This section looks for a maximum gap near the Fermi level of 3.41 eV, to within 0.10 eV, among 16 aluminium-doped crystals. The maximum gap near the Fermi level of each candidate is computed separately with r2SCAN in GPAW 26.7.0. Earlier calculations give the distance to the site's neighbours for every candidate, as shown in the following table.

| candidate | crystal structure | defect | mean distance to neighbours (Å) |
|---|---|---|---|
| SiGe | P-3m1 | Al-doped, cell of 32 atoms | 2.44 |
| SnC7 | P-43m | Al-doped, cell of 32 atoms | 1.82 |
| C | diamond | Al-doped, cell of 54 atoms | 1.78 |
| Si3N4 | I-43d | Al-doped, cell of 28 atoms | 1.86 |
| Si4Ge | Cm | Al-doped, cell of 30 atoms | 2.44 |
| ZnSiN2 | R-3m | Al-doped, cell of 28 atoms | 2.11 |
| MgZn2Se3 | P3m1 | Al-doped, cell of 24 atoms | 2.46 |
| Si3Ge5 | P3m1 | Al-doped, cell of 32 atoms | 2.44 |
| ZrSiC2 | R3m | Al-doped, cell of 28 atoms | 2.11 |
| HfGeSn2O8 | Immm | Al-doped, cell of 24 atoms | 1.96 |
| Mg3ZnO4 | Pm-3m | Al-doped, cell of 32 atoms | 1.95 |
| Cd4Se3S | P-43m | Al-doped, cell of 32 atoms | 2.40 |
| Si7Ge | I-42m | Al-doped, cell of 32 atoms | 2.44 |
| Ru4Si3Ge | R3 | Al-doped, cell of 32 atoms | 2.73 |
| SiGe7 | P3m1 | Al-doped, cell of 32 atoms | 2.45 |
| SnC | zinc blende | Al-doped, cell of 32 atoms | 2.06 |

The choice is guided by earlier results for aluminium-doped crystals, in which a larger distance to the site's neighbours mostly coincides with a smaller maximum gap near the Fermi level.

Starting with Al-doped SnC, the result is 1.24 eV. Below the target, the search moves to a smaller distance to the site's neighbours and takes Al-doped C (1.78 Å). This gives 3.46 eV. This crystal meets the target of 3.41 eV within the tolerance, and the search stops.